Goal: among 13 crystals that contain rubidium, find one with a minimum direct gap of 0.796 eV within 0.100 eV. Each candidate is calculated in turn with LDA using CP2K.

The formation energy of each candidate is known from earlier calculations, as listed below.

| candidate | formation energy (eV/atom) |
|---|---|
| Rb2HgF4 (I4/mmm) | -2.318 |
| Rb2HgSnTe4 (I-42m) | -0.586 |
| RbCaBr3 (cubic perovskite) | -2.275 |
| RbKIBr (R3m) | -1.942 |
| Rb2Ge2Br3Cl3 (P-4m2) | -1.429 |
| Rb2GaInSe4 (I-42m) | -0.927 |
| RbKAl2Cl8 (Cmmm) | -1.866 |
| RbCdBr3 (cubic perovskite) | -1.490 |
| RbGeBr3 (cubic perovskite) | -1.381 |
| RbKSn2O3 (R-3m) | -1.552 |
| RbKAl2Br8 (Cmmm) | -1.587 |
| RbTlO2 (R-3m) | -1.214 |
| RbSnAs (P6_3mc) | -0.401 |

The choice is guided by earlier results for crystals that contain rubidium: where the formation energy is higher, the minimum direct gap is mostly smaller.

First up: Rb2GaInSe4, with a minimum direct gap of 1.860 eV. Above target, so the search moves to a higher formation energy: Rb2HgSnTe4 at -0.586 eV/atom gives 0.738 eV. With a result matching 0.796 eV, this crystal is the one looked for. It took two runs.